Goal: the pressure at which the density of MoB (I4_1/amd) reaches 8.84 g/cm³, within 0.01 g/cm³. Calculations with HSE06 in the unnamed code answer this. Runs are possible only at 0, 2, 4 and 6 GPa.

The first run, at 2 GPa, gives 8.79 g/cm³.

So far the result is too low, and pressure raises the density. The search therefore moves to 4 GPa, giving 8.84 g/cm³.

The result meets the target of 8.84 g/cm³ within tolerance, and the search is complete.